The task is to find the strain along [0001] under uniaxial stress at which MgZnSe2 (P-6m2) has a maximum zone-centre phonon frequency without LO shift of 331.29 cm⁻¹, within 0.60 cm⁻¹. I use PET-MAD-S 1.6+D3(BJ) calculations in UPET for it. Keep in mind that the setup allows 0, +1, +2 and +3 % and nothing else.

My first run is at +3 %. It gives 332.52 cm⁻¹.

The first run was made at an extreme of the available settings, and the value obtained was too high. Only the settings on one side therefore remain, and +1 % is taken next. It gives 326.11 cm⁻¹.

The target lies between the results at +1 % and +3 %, so I try +2 %, which lies between them. It gives 329.41 cm⁻¹.

Although 331.29 cm⁻¹ falls between the results for the neighbouring settings +2 % and +3 %, neither of them comes within the tolerance, so the search ends without a match. Of the two, +3 % comes closest with 332.52 cm⁻¹, and interpolating linearly between them puts the target near +2.6 %.